# Selecting among crystals that contain gallium by maximum zone-centre phonon frequency without LO shift

The aim is to find which of 11 crystals that contain gallium has a maximum zone-centre phonon frequency without LO shift of 883.4 cm⁻¹, to within 20.0 cm⁻¹. The maximum zone-centre phonon frequency without LO shift is calculated with MACE-MPA-0 in MACE, one candidate at a time. The table below gives the known mean atomic mass of each candidate.

| candidate | structure | mean atomic mass (u) |
|---|---|---|
| Al3GaIn3Sb7 | R3m | 96.25 |
| Al2GaAsN2 | P2_1 | 37.77 |
| GaB2PN2 | I-4m2 | 25.06 |
| AlGa2SbAs2N2 | P3m1 | 58.26 |
| GaIn3Sb4 | Pmm2 | 112.65 |
| Al2GaBN4 | Cm | 23.82 |
| Ti6AlGaC2 | P4/mmm | 40.79 |
| AlGa3Cu4O8 | P-3m1 | 38.65 |
| GaAuTe2 | C2/m | 130.47 |
| Sc5GaN6 | P-3m1 | 31.55 |
| Al3Ga5As4P4 | R3m | 53.32 |

Among crystals that contain gallium, a higher mean atomic mass has mostly gone with a lower maximum zone-centre phonon frequency without LO shift in earlier results, and the choice of candidates is guided by this.

The search starts with Ti6AlGaC2, which gives 603.1 cm⁻¹. The value is too low. A crystal with a lower mean atomic mass is taken next, Al2GaBN4 (23.82 u), and gives 879.9 cm⁻¹. Being within the tolerance, this crystal satisfies the search, and no further candidates are examined.